## Tuning the density of Au5Sn (R32) by strain along [0001] under uniaxial stress

The aim was to find the strain along [0001] under uniaxial stress at which the density of Au5Sn (R32) came to 16.62 g/cm³, within 0.01 g/cm³. The runs used HSE06 in the unnamed plane-wave code. Only a fixed set of settings was available for the simulations: -0.75, 0, +0.75 and +1.5 %.

Starting at 0 %, the calculation returned 16.59 g/cm³. The value so far was too low. Since stretching a crystal usually lowers its density, the next run used -0.75 %, which gave 16.62 g/cm³. The value was within the tolerance of the target, which ended the search after two runs.